**A search for a target density of Sn4Se3S5 (P3m1) by adjusting the biaxial strain in the (0001) plane**

Using PBE+D3(BJ) in CP2K 2026.2, we search for the biaxial strain in the (0001) plane that gives Sn4Se3S5 (P3m1) a density of 5.027 g/cm³, within 0.006 g/cm³. The choice is limited to 0, +0.8, +1.6 and +2.4 %, because runs were possible only at these settings.

We start at 0 %, which gives 5.073 g/cm³. Up to this point the value was too high. It is known that stretching a crystal usually lowers its density, so the search moved to +1.6 % and obtained 4.988 g/cm³. A straight line through the last two runs reaches the target at about +0.87 %. The nearest available setting is +0.8 %, which gives 5.030 g/cm³. The result lies close enough to 5.027 g/cm³ to count as a match, and the search stopped here.